**Finding the share of Hf replaced by Nb that gives HfB2 (P6/mmm) its target density**

This part of the work searches over share of Hf replaced by Nb for HfB2 (P6/mmm) until its density matches 10.21 g/cm³ to within 0.20 g/cm³, using PBE calculations in ABINIT. The available settings are 0, 25, 50, 75 and 100 %, and nothing in between can be run.

Starting from 50 %, we get 9.06 g/cm³. Too low so far. To see which way the value moves, we ran a second point at 75 % and got 7.97 g/cm³. Drawing a straight line through the last two results puts the target near 24 %. We ran the closest available setting, 25 %, and got 10.11 g/cm³. This meets the target of 10.21 g/cm³ within the tolerance, and the search is finished.